## The bulk modulus of crystals that contain nickel and the closest match to a target

Of 12 crystals that contain nickel, one is sought whose bulk modulus comes to 74.7 GPa, within 6.0 GPa. Each candidate is calculated in turn with MACE-MPA-0 in MACE 0.3.16. The table gives the volume per atom of the candidates, known from earlier calculations.

```
candidate     structure  volume per atom (Å³)
ZnAl2Ni          P2_1/m                 14.09
Fe3NiB4            Imm2                  7.80
NiIr               Imma                 12.95
Fe3NiPt            P2/c                 12.71
FeNi2Pt            P2/m                 12.58
FeNiBi2            Cmmm                 20.41
CaZrNi6Si4       P6/mmm                 13.62
Al3NiCuRu          P3m1                 12.94
NiPdIr2SiGe3         Pm                 15.12
Fe3Ni2Pt           Pmma                 12.35
Mn6NiIr           P-6m2                 11.54
Co3NiCu2             Cm                 11.29
```

Earlier results for crystals that contain nickel show that those with a larger volume per atom mostly have a lower bulk modulus. This guides the choice among the candidates. Starting with NiPdIr2SiGe3, the result is 152.2 GPa. Since the value lies above the target, FeNiBi2 is chosen next for its larger volume per atom of 20.41 Å³. It yields 78.8 GPa. This crystal meets the target of 74.7 GPa within the tolerance and is the one that was looked for.